This section searches 13 crystals of three elements for a band gap of 4.552 eV within 0.200 eV. Each candidate is calculated in turn with PBEsol0 in VASP. For the structures, we rely on a prior relaxation with PBE.

The table below lists the known mean atomic mass of every candidate.

| candidate | structure | mean atomic mass (u) |
|---|---|---|
| TiPb3F10 | Pmmm | 61.4 |
| Zr3GeO8 | I-42m | 39.5 |
| MgSiO3 | C2/c | 20.1 |
| HgCdTe2 | R3m | 142.1 |
| Ta3NbO10 | Amm2 | 56.8 |
| TiSiO4 | C2 | 23.3 |
| RbBiO2 | C2/c | 81.6 |
| Ta3SbO10 | Amm2 | 58.9 |
| Cd4Te3Se | P-43m | 113.9 |
| CsCu2Br3 | Cmcm | 83.3 |
| GaInAs2 | R3m | 83.6 |
| SnPbCl4 | R-3m | 78.0 |
| B2PN | R3m | 16.7 |

For crystals of three elements, earlier results link a higher mean atomic mass to a mostly smaller band gap, and the search relies on this link. Our first calculation, for Zr3GeO8, gives a band gap of 6.425 eV. To bring the result down, we take a crystal with a higher mean atomic mass, namely SnPbCl4 at 78.0 u. Its result is 4.506 eV. This crystal meets the target of 4.552 eV, and the search stops.